The question is which of 13 crystals of space group Cm that contain nitrogen has a shear modulus of 42.69 GPa, within 5.00 GPa. The shear modulus is calculated for one candidate at a time with MACE-MPA-0 in MACE. The formation energy of each candidate is known from earlier calculations and is listed below.

```
candidate   formation energy (eV/atom)
TaNb3N4                          −0.99
Ta5WN3                           −0.79
Ta5VN3                           −0.88
ScGaInN3                         −0.69
Y2Al3GaN6                        −1.19
Zr2Hf4C3N3                       −1.44
Al2Ga4P3N3                       −0.47
Ga2B3P3N2                        −0.18
ZrHfTi4N6                        −1.75
InB5N6                           −0.74
TiTa5N3                          −0.99
Sc2AlN3                          −1.60
ZrTaNbN3                         −1.29
```

Among crystals of space group Cm that contain nitrogen, the formation energy and the shear modulus have mostly moved in opposite directions in earlier results: where the formation energy is higher, the shear modulus is usually lower. The search uses this as a guide.

InB5N6 is calculated first and gives 110.92 GPa.

Since the value is too high, a higher formation energy is needed. Al2Ga4P3N3 has −0.47 eV/atom and gives 42.81 GPa.

The search is complete after two runs, since this crystal is the one that was looked for.